Using VASP 6.6.1 with LDA, we search for the biaxial strain in the (10-10) plane at which the volume per atom of NbCu2BrN2 (P-6m2) equals 12.74 Å³ within 0.04 Å³. Calculations can only be run at the following settings: 0, +1.5, +3 and +4.5 %.

The first calculation is made at 0 % and gives 12.50 Å³.

The current value is too low, and stretching a crystal usually gives it more volume. This points towards +3 %, where the result is 13.00 Å³.

From a straight line through the two most recent points, the target lies near +1.4 %. At +1.5 %, the nearest available setting, the result is 12.75 Å³.

As this falls within the tolerance, we stop the search, having made three runs in total.